The aim is to find the biaxial strain in the (001) plane giving CuBS2 (I-42d) an electronic permittivity of 8.61, accurate to 0.01. Each run is a PBEsol calculation in VASP. The set of possible runs is fixed: -2.4, -1.2, 0, +1.2 and +2.4 %.

The first run, at 0 %, gives 8.55. Too low, then, and with one run there is no telling which direction helps. A run at +1.2 % follows and yields 8.51. Wrong direction, then: the next run is on the other side, at −2.4 %, and gives 8.70. The linear estimate based on the last two results is about −0.7 %, so the next run is at −1.2 %, the nearest available setting. It gives 8.62. The result lies within the tolerance, which ends the search after four runs.